Task: find which of 11 crystals of space group C2/m has a density of 5.1 g/cm³, within 0.3 g/cm³. The density is calculated for one candidate at a time, with r2SCAN in the unnamed plane-wave code. The table lists the known mean atomic mass of each candidate.

| candidate | mean atomic mass (u) |
|---|---|
| TaNbAl6 | 54.5 |
| KTlO | 86.5 |
| In3Sn | 115.8 |
| Lu2O3 | 79.6 |
| ZrTiZn2O6 | 36.6 |
| Ti2Co3PtIr2 | 106.5 |
| VAu4 | 167.8 |
| GaWS4 | 63.6 |
| Al2NiCu3O6 | 33.3 |
| Ba2TaBiO6 | 76.1 |
| Ca3Zr2HfN6 | 47.1 |

The choice follows a trend seen in earlier results. For crystals of space group C2/m, those with a higher mean atomic mass mostly have a higher density.

1. Start: TaNbAl6, with a density of 5.8 g/cm³.
2. Too high. Next is a crystal with a lower mean atomic mass: ZrTiZn2O6, at 36.6 u. It gives 4.9 g/cm³.

This is the crystal in question, and the search is done.